Which pressure brings the density of Hf2TiMoSi4 (Pmmm) to 8.41 g/cm³, within 0.04 g/cm³, was established by successive PBE calculations with VASP. Calculations are available only at 0, 4, 8, 12 and 16 GPa, so the search is confined to these settings.

At 4 GPa, the initial run yields 8.17 g/cm³. Because pressure raises the density, a result that is too low points to the side of the range where 12 GPa lies, and the run at that setting gave 8.58 g/cm³. A straight line through the last two results reaches the target at about 8.7 GPa. The nearest available setting is 8 GPa, which gives 8.38 g/cm³. This lies within the tolerance, and the search ended there.

The runs described above are listed in the following table in the order in which they were carried out.

```
pressure (GPa)  density (g/cm³)
4                          8.17
12                         8.58
8                          8.38
```